Locating a crystal with a given defect formation energy among germanium vacancies

Among 9 germanium vacancies, the one with a defect formation energy of 6.2 eV, within 0.3 eV, is sought. The defect formation energy is calculated for one candidate at a time, with LDA in Quantum ESPRESSO 7.5.

Values of maximum shift of a host atom from earlier calculations are available for all candidates. They are shown here.

| candidate | crystal structure | defect | max. shift of a host atom (Å) |
|---|---|---|---|
| V3Ge | Pm-3n | Ge vacancy, cell of 31 atoms | 0.03 |
| Nb5Ge3 | I4/mcm | Ge vacancy (10-fold site), cell of 31 atoms | 0.07 |
| Ge3N4 | P6_3/m | Ge vacancy, cell of 27 atoms | 0.20 |
| SiGeSnN4 | P2_1/m | Ge vacancy, cell of 27 atoms | 0.28 |
| Mo3Ge | Pm-3n | Ge vacancy, cell of 31 atoms | 0.05 |
| MgGePb2N4 | I-4 | Ge vacancy, cell of 31 atoms | 0.33 |
| GeO2 | P4_2/mnm | Ge vacancy, cell of 23 atoms | 0.09 |
| Ge2SiN4 | Pm | Ge vacancy (site 3 of 4), cell of 27 atoms | 0.17 |
| Si2GeN4 | R3m | Ge vacancy (4-fold site), cell of 27 atoms | 0.15 |

It has been found for germanium vacancies that, where the maximum shift of a host atom is larger, the defect formation energy is mostly higher as well. This guides the search.

The search begins with the Ge vacancy in Nb5Ge3. It gives 3.2 eV. The result is too low. A larger maximum shift of a host atom is therefore sought. The Ge vacancy in Ge2SiN4 is chosen (0.17 Å), and it gives 9.8 eV. The result is too high. A smaller maximum shift of a host atom is therefore sought. The Ge vacancy in GeO2 is chosen (0.09 Å), and it gives 6.1 eV. With this crystal, the search is complete after three runs.